The question here is which biaxial strain in the plane normal to [001] gives InN (wurtzite) a volume per atom of 15.5 Å³, to within 0.1 Å³. Calculations with PBE, run in the unnamed plane-wave code, are used to answer it. Within this protocol, a run can be made at each of -4.72, -2.84, 0 and +4.44 %, and at no setting outside this list.

We begin at 0 %, which yields 16.1 Å³.

So far the result is too high. It is known that stretching a crystal usually gives it more volume. The search therefore continues with -2.84 %, and the calculation returns 15.5 Å³.

This value satisfies the tolerance, so the protocol stops at this point.